The question for AlCu3 (Fm-3m) is which pressure puts its density at 8.05 g/cm³, allowing 0.04 g/cm³ either way. We find out with r2SCAN calculations in the unnamed plane-wave code. Only the settings 0, 5, 10, 15 and 20 GPa were available for the calculations.

Starting with 15 GPa, we get 8.12 g/cm³. The value so far is too high. Since pressure raises the density, the next setting should lie on the side that corrects this, so we try 5 GPa, which gives 7.71 g/cm³. The runs at 5 GPa and 15 GPa lie on either side of the target, so we go to 10 GPa between them, which gives 7.93 g/cm³. The results for 10 GPa and 15 GPa, two neighbouring settings, bracket the target of 8.05 g/cm³, but each lies outside the tolerance. The nearest is the one for 15 GPa, which gives 8.12 g/cm³. A straight line between the two results crosses the target at about 13.2 GPa.